## Finding the share of Ba replaced by Sr that gives BaO2 (I4/mmm) a chosen density

My aim was to find the share of Ba replaced by Sr for which the density of BaO2 (I4/mmm) comes to 5.635 g/cm³ with an accuracy of 0.050 g/cm³. I did this with PBEsol in the unnamed code. Only 0, 25, 50, 75 and 100 % could be used as settings in my runs.

I started at 50 % and got 5.358 g/cm³. The first result was too low. To see which direction would bring it up, I also calculated at 75 % and got 5.122 g/cm³.

I drew a straight line through my last two results, which crosses the target near 21 %. The nearest setting available was 25 %, giving 5.614 g/cm³. At 25 % I got 5.614 g/cm³, which meets the target, so the search ended here after three runs.

Here are all the runs described above, in the order in which I carried them out.

```
share replaced (%)	density (g/cm³)
50	5.358
75	5.122
25	5.614
```